Among 15 crystals that contain sulfur, the one with a bulk modulus of 70 GPa, within 2 GPa, is sought. Candidates are calculated one after another with PET-OMAD-S, using UPET.

The table below lists the mean nearest-neighbour distance of each candidate as obtained in earlier calculations.

```
candidate            mean nearest-neighbour distance (Å)
AlGa3Ag4S8 (C2)                                     2.33
W2MoS3O6 (Cmmm)                                     2.01
CaMoS4 (I4_1/a)                                     2.31
HgPbTeS (P4/mmm)                                    2.91
ZnCd3Hg2Se5S (P3m1)                                 2.57
GaInS3 (R3c)                                        2.41
Li2In4Bi2SeS3 (C2)                                  2.54
InTlTeS4 (I-4)                                      2.54
Sn4Te2SeS (C2/m)                                    2.97
Zn4TeSeS2 (I-42m)                                   2.39
Zn6Te4SeS (C222)                                    2.50
GaAg2BSeS3 (P1)                                     2.14
Ca2CdSnS4 (P4/mmm)                                  2.80
Sn2Pb2SeS3 (I4/mmm)                                 2.91
MgSnPb4Se2S4 (Pm)                                   2.83
```

For crystals that contain sulfur, a larger mean nearest-neighbour distance has in earlier results usually been accompanied by a lower bulk modulus. The next candidate was selected accordingly.

Starting with HgPbTeS, the calculated value is 50 GPa.

The result lies below the target, so ZnCd3Hg2Se5S, whose mean nearest-neighbour distance is smaller at 2.57 Å, is calculated next. It yields 53 GPa.

Since the result is too low, AlGa3Ag4S8 is chosen next for its smaller mean nearest-neighbour distance of 2.33 Å. Its calculated value is 69 GPa.

As the result lies within the tolerance, the search ended with this crystal.